### Identification of a crystal of prescribed shear modulus among crystals that contain iridium

A shear modulus of 112.0 GPa, within 2.0 GPa, was sought among 10 crystals that contain iridium by calculating one candidate at a time with r2SCAN in VASP 6.6.1. Earlier calculations have provided the formation energy for each candidate. These values are given below.

```
candidate	formation energy (eV/atom)
ThIr2 (cubic Laves)	-0.888
Ir3Pb2Se2 (R-3m)	-0.092
AlIr (CsCl type)	-1.064
Co3IrSi4 (R3)	-0.506
AlNiCuIr (Pmmm)	-0.425
Al4GaIr5 (P4/mmm)	-0.938
Ir2P (antifluorite)	-0.468
HfMnIrGe (F-43m)	-0.426
NiIrSi4 (P4/mmm)	-0.469
TiMnIrGe (F-43m)	-0.522
```

Among crystals that contain iridium, a higher formation energy has been found in earlier results to go mostly with a lower shear modulus, and the choice of candidates was guided accordingly.

A value of 88.0 GPa was obtained for the first candidate, AlNiCuIr. A crystal with a lower formation energy was needed after this low value, and ThIr2, at -0.888 eV/atom, was calculated, giving 80.4 GPa. For ThIr2, the value departed from the target, showing that the formation energy is not all that matters. The search went on. As the value fell short of the target, AlIr, whose formation energy is lower at -1.064 eV/atom, was calculated next and gave 111.4 GPa. Since the result corresponds to the target of 112.0 GPa, this crystal was taken as the one sought.